Here, 11 crystals that contain indium are candidates, and the task is to find one whose minimum direct gap is 2.51 eV, within 0.09 eV. Minimum direct gap is calculated for each in turn with HSE06@PBE in GPAW 26.7.0. Structures used here come from an earlier relaxation with PBEsol. Known values of mean atomic mass for all candidates are as follows.

| candidate | structure | mean atomic mass (u) |
|---|---|---|
| AlGa6InN8 | Cm | 42 |
| Ba2NbInO6 | P4/mmm | 58 |
| Na2InAgF6 | Fm-3m | 38 |
| GaInO3 | R32 | 47 |
| InP | wurtzite | 73 |
| TaInO4 | P-4m2 | 60 |
| InAgO2 | P6_3/mmc | 64 |
| MgInS2I | P2/m | 66 |
| RbInH8N4 | P4/n | 19 |
| Al2In3As2P3 | Cm | 64 |
| Al2GaIn2P5 | C2 | 51 |

For crystals that contain indium, earlier results indicate that the minimum direct gap is mostly smaller where the mean atomic mass is higher, which informs the choice of candidate.

Starting with Al2GaIn2P5, the minimum direct gap comes out as 2.67 eV. Since the result is too high, TaInO4 is chosen for its higher mean atomic mass (60 u). It gives 5.03 eV. Contrary to the rule of thumb, the value for TaInO4 is further from the target, so more than mean atomic mass matters. The search proceeds. InP follows, as its mean atomic mass of 73 u is higher and the last result was too high. The result is 1.42 eV. From a linear estimate through the last two results, the target lies near a mean atomic mass of 69 u. The closest remaining candidate is MgInS2I, at 66 u, giving 2.18 eV. Too low. Next comes InAgO2, whose mean atomic mass is lower at 64 u, and it gives 2.54 eV. That value lies within the tolerance, and the search among crystals ends here after five runs.